## Locating a crystal with a set Young's modulus among crystals that contain tungsten

Of 8 crystals that contain tungsten, which reaches a Young's modulus of 69.42 GPa, within 1.00 GPa? Calculations with rev-vdW-DF2 in Quantum ESPRESSO 7.5 answer this, one candidate at a time.

The table gives the volume per atom of every candidate from earlier calculations.

```
candidate  structure  volume per atom (Å³)
TaWTe4         P-6m2                26.586
WSe2             R3m                20.659
WS2             Pa-3                17.099
W3Se5S            Cm                20.249
WMoS4          P-6m2                17.991
WMoTe2Se2      P-6m2                22.990
WS2              R3m                17.966
WTe2             R3m                25.837
```

For crystals that contain tungsten, earlier results link a larger volume per atom to a lower Young's modulus in most cases. The choice follows this rule.

First candidate: W3Se5S. Its Young's modulus comes out as 86.27 GPa. Too high. Next is a crystal with a larger volume per atom: WMoTe2Se2, at 22.990 Å³. It gives 83.38 GPa. The value lies above the target, so WTe2 is chosen for its larger volume per atom, 25.837 Å³. It yields 69.73 GPa. This meets the target within the tolerance, so the search ends here with this crystal.